## How to tune the mean nearest-neighbour distance of Mg5TeSe4 (I4/m) through the share of Se replaced by S

Here we search for the share of Se replaced by S that gives Mg5TeSe4 (I4/m) a mean nearest-neighbour distance of 2.542 Å, to within 0.007 Å. The calculations are done with PET-OMAD-S, using UPET. It helps to know from the start that runs are possible only at 0, 25, 50, 75 and 100 % and at no setting in between.

To start, we run the calculation at 25 %. It gives 2.635 Å. This is too high. From one run alone we cannot tell which way to move, so a second run is made at 75 %. It gives 2.569 Å.

A straight line through the last two runs reaches the target at about 95 %. The nearest setting available is 100 %, and it gives 2.540 Å. This is within the tolerance, so we stop. In total the search needed three runs.